For TaVO5 (Cmmm), the pressure is changed until the volume per atom is 16.4 Å³, within 0.1 Å³. All runs are done with PBEsol in the unnamed code. Only the values 0, 1.5, 3, 4.5 and 6 GPa can be sampled in the calculations.

We start at 0 GPa. The result is 17.1 Å³.

The value is too high at this point. We moved to 1.5 GPa, since pressure lowers the volume per atom. The new value is 16.9 Å³.

The last change helped but fell short. At 3 GPa, further along, the result is 16.7 Å³.

The value moved toward the target but did not reach it. The next run goes further, to 4.5 GPa. It gives 16.6 Å³.

From a straight line through the last two points, the target lies at about 7.5 GPa. The run at 6 GPa gives 16.4 Å³.

This value is close enough to the target. The search is complete after five runs.